Calculations with PET-MAD-S 1.6+D3(BJ) in UPET are used to find the biaxial strain in the (010) plane at which Ca3MgF8 (Cmmm) attains a mean nearest-neighbour distance of 2.2296 Å, to within 0.0020 Å. Calculations are available only at the settings -3, -2, -1 and 0 %.

The search begins at -2 %, where the result is 2.2070 Å. Physical reasoning fixes the next step. The present value is too low, and stretching a crystal usually moves its atoms apart, so the search continues with -1 %, giving 2.2174 Å. Following a straight line through the two latest results leads to about +0.2 %. The nearest setting, 0 %, produces 2.2287 Å. This is within the tolerance, and the search ends after three runs.

All runs described above appear in the table below, in the order of their execution.

| strain (%) | mean nearest-neighbour distance (Å) |
|---|---|
| -2 | 2.2070 |
| -1 | 2.2174 |
| 0 | 2.2287 |